The task: find the pressure at which the density of CoNi2Si6 (Immm) comes to 4.87 g/cm³, within 0.01 g/cm³. The runs use MACE-MPA-0 in MACE. For this search, the available settings are 0, 2.5, 5 and 10 GPa. Values in between cannot be calculated.

Run one is at 5 GPa. It yields 4.93 g/cm³.

We know that pressure raises the density. The current value is too high. This points to 0 GPa as the next setting. The result is 4.81 g/cm³.

A straight line through the last two runs reaches the target near 2.5 GPa. The closest available setting is 2.5 GPa. It gives 4.87 g/cm³.

The result matches 4.87 g/cm³ within the tolerance. We stop here.